Identifying which of the crystals of space group R-3m that contain tellurium meets a set bulk modulus

Calculations with PET-OMat-S in UPET 0.3.1 were run on one candidate at a time to find which of 11 crystals of space group R-3m that contain tellurium had a bulk modulus of 56.1 GPa, within 2.0 GPa.

Earlier calculations had already given formation energy for every candidate. These values are listed below.

| candidate | formation energy (eV/atom) |
|---|---|
| NiCuTe2 | -0.0402 |
| Sn8Te4SeS3 | -0.3456 |
| Pb2TeS | -0.4634 |
| Ge3SnTe4 | -0.1288 |
| CoNiTe2 | 0.0628 |
| Ge8Te4SeS3 | -0.1109 |
| Fe2TeSe | 0.1725 |
| GaAuTe2 | -0.1316 |
| Pb8Te4SeS3 | -0.4668 |
| Pb2TeSe | -0.4866 |
| NaSbTe2 | -0.4590 |

Candidates were picked using a trend seen in earlier results for crystals of space group R-3m that contain tellurium, where those with a higher formation energy mostly showed a higher bulk modulus.

Pb8Te4SeS3 was calculated first and gave 40.8 GPa. The value was too low. The search moved to a higher formation energy with NaSbTe2 (-0.4590 eV/atom), which gave 28.2 GPa. The result for NaSbTe2 did not follow the rule of thumb and moved away from the target. Formation energy was evidently not all that mattered, and further candidates were calculated. To bring the value up toward the target, Sn8Te4SeS3 was taken next for its higher formation energy of -0.3456 eV/atom. The result was 45.5 GPa. Being too low, the value called for a crystal with a higher formation energy. GaAuTe2, at -0.1316 eV/atom, was chosen and gave 55.6 GPa. This crystal was within the tolerance of the target, and the search ended after four runs.